Calculations with SCAN in GPAW 26.7.0 are made for one candidate after another, to find which of 10 crystals of two elements has a band gap of 2.527 eV within 0.100 eV. Structural relaxation had been carried out earlier with PBE, not with the method of these calculations. For all candidates the mean atomic mass is known in advance, as listed here.

| candidate | mean atomic mass (u) |
|---|---|
| ZnTe (wurtzite) | 96 |
| NbP (I4_1md) | 62 |
| TiO2 (I4_1/amd) | 27 |
| NbN (WC type) | 53 |
| WMo (Cmmm) | 140 |
| SnO2 (I4_1/amd) | 50 |
| BaAs2 (P6/mmm) | 96 |
| CuBr2 (P2_1/c) | 74 |
| Ga2O3 (C2/m) | 37 |
| ZnO (rock salt) | 41 |

Earlier results for crystals of two elements show that those with a higher mean atomic mass mostly have a smaller band gap. This guides the choice of candidates.

1. The search begins with ZnO. Its band gap is calculated as 1.238 eV.
2. As the value is below the target, TiO2 is tried next, having a lower mean atomic mass (27 u). It yields 2.544 eV.

The crystal therefore meets the requirement, and the search stops after two runs.